This entry searches 10 crystals that contain sodium for one whose bulk modulus is 22.48 GPa to within 2.00 GPa. Candidates are calculated one after another with r2SCAN, using the unnamed plane-wave code.

Earlier calculations give the mean nearest-neighbour distance of each candidate, as listed in the table below.

| candidate | structure | mean nearest-neighbour distance (Å) |
|---|---|---|
| Na2Te | P6_3/mmc | 3.1628 |
| K2NaSbS4 | I-42m | 2.6306 |
| NaBiSe2 | R-3m | 2.9772 |
| NaZnGe | P4/nmm | 2.7354 |
| NaLiAl2O4 | C222_1 | 1.8444 |
| KNa2AgO2 | I4mm | 2.2040 |
| Na2Se | P6_3/mmc | 2.9448 |
| NaMgF3 | Pnma | 2.0385 |
| NaTi2BiO6 | P4mm | 1.9454 |
| NaAsSe2 | R-3m | 2.7880 |

Among crystals that contain sodium, a larger mean nearest-neighbour distance has generally gone together with a lower bulk modulus in earlier results, which helps to decide which candidate to try. The crystal Na2Se comes first, and its bulk modulus turns out to be 27.51 GPa. Since the result lies above the target, the next candidate should have a larger mean nearest-neighbour distance. The crystal NaBiSe2, with 2.9772 Å, gives 38.35 GPa. The rule of thumb fails for NaBiSe2, whose result lies further from the target than before. Evidently the mean nearest-neighbour distance is not the only factor, and the search proceeds. As the result is too high, the search moves to a larger mean nearest-neighbour distance and takes Na2Te (3.1628 Å), which comes out at 22.27 GPa. The result lies within the allowed deviation from the target, and this crystal ends the search.